Task: among 12 crystals of space group C2 that contain oxygen, find one whose band gap is 3.8 eV, within 0.2 eV. The band gap comes from r2SCAN calculations in VASP, done one at a time. Before these calculations, the structures had been relaxed with PBE.

The candidates and their known mean atomic masses are as follows.

```
candidate	mean atomic mass (u)
CdSi2GeO7	32
Si2SnO6	30
V2FeAuO7	42
Na2AlInSi4O12	25
CsRbTl2Bi4O8	99
Cs2BiPO4	71
Ge2CO6	28
Cs2BiSbO4	83
In2AsPO8	39
Hf3GeO8	61
Cs2BiAsO4	77
Cs2VBiO4	74
```

Previous results for crystals of space group C2 that contain oxygen suggest a link: a higher mean atomic mass mostly comes with a smaller band gap. The choice of candidates follows this.

The first candidate is Na2AlInSi4O12. Its band gap comes out as 4.9 eV.

That is too high, so the next candidate has a higher mean atomic mass: V2FeAuO7, with 42 u. It gives 1.0 eV.

A straight line through the last two results puts the target at a mean atomic mass of about 30 u. Of the remaining candidates, Si2SnO6 comes nearest, with 30 u, and gives 3.8 eV.

That settles it: this is the crystal that was looked for.